The question here is which of 15 crystals of three elements has a band gap of 1.886 eV, within 0.090 eV. The band gap is calculated with rSCAN in VASP 6.6.1, one candidate at a time.

We begin from the mean nearest-neighbour distance of each candidate, known from earlier calculations and shown in the table below.

```
candidate	mean nearest-neighbour distance (Å)
LiRh2Si2 (P4/mbm)	2.495
Pd4GeSn (P-6m2)	2.628
SiGe2Pb (P-4m2)	2.520
LaFeGe3 (I4mm)	2.462
ScNbO4 (P-4m2)	2.007
KNbO3 (cubic perovskite)	2.179
V2Si2O7 (Fd-3m)	1.815
ScTaO4 (Cmmm)	1.998
AlBP2 (P-4m2)	2.117
Sc3AuRh2 (P-3m1)	2.780
Hf3Ti2O10 (I4/mmm)	2.130
Cd2TeS (P3m1)	2.622
Lu2MgC2 (P-3m1)	2.443
TaCrC2 (P4/mmm)	2.165
ScIn3N4 (P-43m)	2.126
```

Earlier results for crystals of three elements show that those with a larger mean nearest-neighbour distance mostly have a smaller band gap. This guides the choice of the next candidate. We begin with LaFeGe3, which gives 0.000 eV. The value lies below the target, so the next candidate should have a smaller mean nearest-neighbour distance. We choose ScTaO4 (1.998 Å) and obtain 3.039 eV. Joining the two most recent results by a straight line, the target should lie at a mean nearest-neighbour distance of roughly 2.174 Å. We therefore try KNbO3 (2.179 Å) and obtain 1.835 eV. It matches the target of 1.886 eV, and the search stops with this crystal.